At which biaxial strain in the (10-10) plane does the mean nearest-neighbour distance of Zr2Hf3O10 (R-3m) come to 2.124 Å, within 0.002 Å? This is determined with PBEsol in VASP. Calculations are available for 0, +1.5, +3 and +4.5 % only.

The search is started at +1.5 %, which gives 2.161 Å. The value exceeds the target, but the direction of change cannot be told from a single run. A further run at +3 % gives 2.141 Å. From the last two runs, a straight line suggests about +4.3 %. The closest setting available is +4.5 %, which yields 2.124 Å. This result lies within the tolerance, so no further runs are made.

The table below gives every run in the order performed.

| strain (%) | mean nearest-neighbour distance (Å) |
|---|---|
| 1.5 | 2.161 |
| 3 | 2.141 |
| 4.5 | 2.124 |